## The bulk modulus across crystals that contain europium and the search for a match

Among 11 crystals that contain europium, we look for one with a bulk modulus of 137 GPa, within 2 GPa, calculating the bulk modulus with MACE-MPA-0 in MACE 0.3.16 for one candidate at a time.

For reference, the table below lists the mean nearest-neighbour distance of each candidate, taken from earlier calculations.

| candidate | structure | mean nearest-neighbour distance (Å) |
|---|---|---|
| EuTiSO2 | P4/mmm | 2.229 |
| Eu2Al5GaPt2 | Amm2 | 2.636 |
| EuAgPdAs2 | P4/nmm | 2.717 |
| Eu3Zn6As5P | P31m | 2.625 |
| Eu2TeS | P4/mmm | 3.119 |
| EuGdO2 | R3m | 2.296 |
| EuZrSO2 | P4/mmm | 2.359 |
| EuGd2O3 | Imm2 | 2.304 |
| EuHfSO2 | P4/mmm | 2.329 |
| EuZn2AsP | P3m1 | 2.606 |
| EuTlSeS | R3m | 2.993 |

For crystals that contain europium, earlier results indicate that the bulk modulus is mostly lower where the mean nearest-neighbour distance is larger. We rely on this when choosing candidates.

First in line is EuTlSeS. Its bulk modulus is 30 GPa.

The value lies below the target, so we move to EuTiSO2, whose smaller mean nearest-neighbour distance of 2.229 Å should help. It gives 136 GPa.

This is within the tolerance of the target value, so this crystal is the one we were looking for, found after two runs.